We searched 11 crystals that contain phosphorus for one with a maximum atomic spin moment of 2.77 μB, within 0.20 μB. Each candidate was calculated in turn with PBE+U in VASP 6.6.1. The candidates and their volume per atom, taken from earlier calculations, are given below.

```
candidate     structure  volume per atom (Å³)
Gd2Mn12As3P4        P-6                  13.8
CrCd2P2O9            Cc                  15.0
MnPdP2O7           C2/c                  14.2
Eu3Ag8Pd12P6      Fm-3m                  17.7
Gd3Ni7BP       P6_3/mmc                  14.3
BaFe2P2O8           P-1                  12.9
EuNi5AsP2          Cmcm                  14.0
VNiP2O8          P2_1/m                  11.7
VPO4F              C2/c                  12.3
Na4CoP2O8           P-1                  12.4
CoAgP2O7           P2_1                  13.2
```

Earlier results for crystals that contain phosphorus show that those with a larger volume per atom mostly have a larger maximum atomic spin moment. We used this to guide the choice. The first candidate is MnPdP2O7. Its maximum atomic spin moment is 4.65 μB. To lower the result, we chose BaFe2P2O8, whose volume per atom is smaller (12.9 Å³). This gives 3.74 μB. The value is too high. The next candidate, VPO4F, has a smaller volume per atom of 12.3 Å³ and gives 1.04 μB. A straight line through the last two results puts the target at a volume per atom of about 12.7 Å³. Of the remaining candidates, Na4CoP2O8 comes nearest (12.4 Å³). It gives 2.73 μB. This is the crystal that was sought.